The aim is to find the thickness of a film with (100) faces at which the mean nearest-neighbour distance of Mg2Zn3O5 (C2/m) reaches 2.0822 Å, within 0.0030 Å. Calculations with PBE in VASP are used to answer this. Calculations are available only at 3.4, 6.8, 10.2 and 13.6 Å, so the question can be answered only for these settings.

Starting at 10.2 Å, the calculation returns 2.0762 Å. Too low a value after one run leaves the direction open, so 6.8 Å is tried next and gives 2.0387 Å. Reversing direction after the wrong step, the next run is made at 13.6 Å and yields 2.0836 Å. In total three runs were needed, as this result falls within the tolerance.